## Finding a crystal with a target band gap among crystals of three elements

The task: find, among 10 crystals of three elements, a crystal whose band gap comes within 0.08 eV of 0.37 eV. VASP computes one candidate after the other with rVV10. A prior relaxation with HSE06 fixes the crystal structures used here. For each candidate, the table lists the mean atomic mass, which is known beforehand.

| candidate | structure | mean atomic mass (u) |
|---|---|---|
| Pb2TeSe | Pmmn | 155.2 |
| Mg2CdS3 | Cc | 42.9 |
| Mg5CdS6 | Cm | 35.5 |
| Pb2TeSe | Pmmm | 155.2 |
| Bi2SeO6 | Ccce | 65.9 |
| AlGa2N3 | P3m1 | 34.7 |
| Ag2SO3 | P2_1/c | 49.3 |
| MgCd5S6 | Cm | 64.9 |
| MgNiO3 | R-3 | 26.2 |
| Ba2Cu2O3 | C2/m | 64.2 |

Earlier results for crystals of three elements show that those with a higher mean atomic mass mostly have a smaller band gap. This trend guides the choice of candidates. Ag2SO3 goes first, with a band gap of 2.38 eV. To bring the value down, we try Pb2TeSe (Pmmn), with a mean atomic mass of 155.2 u, which is higher. It returns 0.39 eV. The result meets the target of 0.37 eV, so this crystal is the answer.